## Matching a target minimum direct gap among crystals of two elements

The question is which of 15 crystals of two elements has a minimum direct gap of 8.26 eV, to within 0.20 eV. We answer it with PW91 calculations in ABINIT, one candidate at a time.

Earlier calculations provide the mean nearest-neighbour distance for every candidate, as the following table shows.

```
candidate,mean nearest-neighbour distance (Å)
SiO2 (P4_12_12),1.616
SnO2 (P4_2/mnm),2.085
GeO2 (P4_2/mnm),1.901
PbS (rock salt),2.999
GeO2 (rutile),1.901
TiO2 (P4_2/mnm),1.958
ZnO (rock salt),2.159
SiO2 (P3_221),1.618
SiO2 (fluorite),1.979
BaSe (rock salt),3.321
BaS (rock salt),3.210
ZnO (wurtzite),1.994
SnO2 (rutile),2.085
BN (wurtzite),1.566
SiO2 (rutile),1.769
```

Earlier results for crystals of two elements show that those with a larger mean nearest-neighbour distance mostly have a smaller minimum direct gap, and this trend guides the choice among the candidates. For GeO2 (P4_2/mnm), the first candidate, we obtain a minimum direct gap of 1.17 eV. The value falls short of the target, and we choose BN, whose mean nearest-neighbour distance is smaller at 1.566 Å. It gives 8.26 eV. This crystal is the one sought, and the search ends.